Finding the pressure that gives ZnCd2SeS2 (P3m1) a chosen minimum direct gap

At which pressure does the minimum direct gap of ZnCd2SeS2 (P3m1) reach 1.64 eV, within 0.01 eV? Calculations with HSE06@PBE in GPAW 26.7.0 answer this. The crystal structures come from an earlier relaxation with PBEsol. Calculations are available only at 0, 1.5, 3, 4.5 and 6 GPa.

Starting at 0 GPa, the value is 1.57 eV. Too low at the end of the range: the first run leaves only one side to search. Running 1.5 GPa next gives 1.61 eV.

By a straight line through the last two points the target lies at about 2.6 GPa. The run at 3 GPa, nearest to it, gives 1.64 eV. That lies close enough to the target of 1.64 eV, and the search stops here.